At which biaxial strain in the (100) plane does the maximum atomic spin moment of SrCrO2 (P4/mmm) reach 2.842 μB, within 0.007 μB? Calculations with PBEsol in VASP answer this. Only the settings -1, 0, +1 and +2 % are available for runs.

Run 1 at +1 %: 2.824 μB. This is too low, and one run does not show which way to go, so a second run is made at -1 %. It gives 2.765 μB. The last two runs give a linear estimate of about +1.6 %, so the next run is at +2 %, the nearest available setting. It gives 2.858 μB. Neither of the neighbouring settings +1 % and +2 % gives a result within the tolerance, although 2.842 μB lies between their results. The nearer result is that of +2 %, 2.858 μB. The target would be reached at about +1.5 % on a straight line between them.